# Searching films that contain copper for a target work function

Which of 11 films that contain copper reaches a work function of 5.66 eV, to within 0.03 eV? Candidates are calculated in turn with PBE in VASP 6.6.1.

Earlier calculations provide the mean nearest-neighbour distance of all candidates, as summarized below.

```json
[
  {"candidate": "CaZrCu2Sn2(11-20)", "crystal structure": "R3m", "film": "9.0 Å", "mean nearest-neighbour distance (Å)": 2.690},
  {"candidate": "Cu6Pt(100)", "crystal structure": "C2/m", "film": "8.6 Å", "mean nearest-neighbour distance (Å)": 2.526},
  {"candidate": "Al3InCu2(110)", "crystal structure": "Fmm2", "film": "6.6 Å", "mean nearest-neighbour distance (Å)": 2.568},
  {"candidate": "Al3Cu2(10-10)", "crystal structure": "P-3m1", "film": "10.8 Å", "mean nearest-neighbour distance (Å)": 2.478},
  {"candidate": "Ni2Cu(11-20)", "crystal structure": "CdI2 type", "film": "6.3 Å", "mean nearest-neighbour distance (Å)": 2.417},
  {"candidate": "CuRh(11-20)", "crystal structure": "WC type", "film": "4.0 Å", "mean nearest-neighbour distance (Å)": 2.484},
  {"candidate": "NiCu2(100)", "crystal structure": "C2/m", "film": "15.2 Å", "mean nearest-neighbour distance (Å)": 2.478},
  {"candidate": "ZnCuS2(010)", "crystal structure": "Pmc2_1", "film": "19.5 Å", "mean nearest-neighbour distance (Å)": 2.279},
  {"candidate": "Al10Cu3Ru2(101)", "crystal structure": "–", "film": "10 Å, Ru at the surface", "mean nearest-neighbour distance (Å)": 2.477},
  {"candidate": "TiCu(100)", "crystal structure": "P4/nmm", "film": "6.3 Å", "mean nearest-neighbour distance (Å)": 2.562},
  {"candidate": "Cu3AuSn4(10-10)", "crystal structure": "P-3m1", "film": "3.7 Å", "mean nearest-neighbour distance (Å)": 2.614}
]
```

Among films that contain copper, a larger mean nearest-neighbour distance mostly goes with a smaller work function, according to earlier results. The search uses this trend to pick the next candidate.

1. The search opens with NiCu2(100), at 4.41 eV.
2. The next candidate, ZnCuS2(010), has a smaller mean nearest-neighbour distance of 2.279 Å, chosen because the last result was too low. Its result is 5.66 eV.

ZnCuS2(010) meets the target with 5.66 eV, after two runs.